The target is a maximum zone-centre phonon frequency without LO shift of 370.9 cm⁻¹ for TiSi (Cmmm), within 0.7 cm⁻¹. The setting to vary is the biaxial strain in the (100) plane. Each run uses PBEsol in SIESTA. We can run the calculation at -0.5, 0, +0.5 and +1 % only.

The first run is at 0 %. It gives 365.3 cm⁻¹.

This is below the target. With only one run, the direction is unclear. So we also run at -0.5 %. The result is 370.7 cm⁻¹. This is within the tolerance of the target value. We stop here after two runs.